Our task is to find the pressure at which CsLiZnF4 (P4/mmm) has a volume per atom of 14.240 Å³, within 0.100 Å³. We shall do this by running PET-OMAD-S calculations in UPET 0.3.1. Only the following settings are available for the runs: 0, 2, 4, 6 and 8 GPa.

Our first calculation is at 2 GPa. The result is 15.361 Å³. So far the value is too high. Since pressure lowers the volume per atom, the next setting to try is 4 GPa, which gives 14.747 Å³.

If we draw a straight line through the last two results, it meets the target at roughly 5.7 GPa. We therefore run at 6 GPa, the closest available setting, and get 14.262 Å³. This lies within the tolerance, so the search is finished after three runs.